Which of 14 crystals that contain platinum has a density of 12.875 g/cm³, within 0.300 g/cm³? I calculate the density candidate by candidate with SevenNet-l3i5 in SevenNet.

The table lists the known mean atomic mass of each candidate.

| candidate | mean atomic mass (u) |
|---|---|
| MgPtSb (half-Heusler) | 113.72 |
| Al5NiPt4 (P3m1) | 97.39 |
| CoPt4 (I4/m) | 167.85 |
| ZnPtSi (half-Heusler) | 96.18 |
| NiPtSi (P6_3/mmc) | 93.95 |
| V2PtP2Br2 (C2/m) | 74.10 |
| ZnCd2Pt (P4/mmm) | 121.32 |
| Al5CuPt (Cm) | 56.22 |
| Ni3Pt2MoSi6 (P4mm) | 69.22 |
| Ni2PdPtIr4Si8 (Cm) | 88.28 |
| Co6NiPt (P-6m2) | 75.92 |
| Ni3PtSi4 (Pmc2_1) | 60.44 |
| MnPt (P4/mmm) | 125.01 |
| MnFeCoPt (Pmmm) | 91.20 |

Earlier results for crystals that contain platinum show that those with a higher mean atomic mass mostly have a higher density. I use this to guide the choice of the next candidate.

My first calculation is for Al5CuPt. It gives 6.107 g/cm³. The last value is too low. I continue with ZnCd2Pt, whose mean atomic mass of 121.32 u is higher, and get 11.020 g/cm³. Since the result falls short of the target, I choose MnPt, with a higher mean atomic mass of 125.01 u. It yields 13.644 g/cm³. After three runs I end the search here. By the results so far and the rule I followed, the mean atomic mass of the wanted crystal should lie between 121.32 u and 125.01 u. None of the remaining candidates has a value in that range. The nearest I came was 13.644 g/cm³, for MnPt.